# Biaxial strain in the (001) plane required for a target volume per atom in WO3 (P-42_1m)

The question is which biaxial strain in the (001) plane brings the volume per atom of WO3 (P-42_1m) to 14.435 Å³, within 0.010 Å³. Calculations with PBE in VASP 6.6.1 answer it. Runs are available only at -1.2, 0, +1.2 and +2.4 %.

The first run, at 0 %, gives 14.348 Å³. The last result was too low. Given that stretching a crystal usually gives it more volume, +2.4 % is chosen next. It yields 14.524 Å³. By a linear estimate the target lies at about +1.2 %. The next run is at the nearest available setting, +1.2 %: 14.441 Å³. This is within tolerance. The search ends.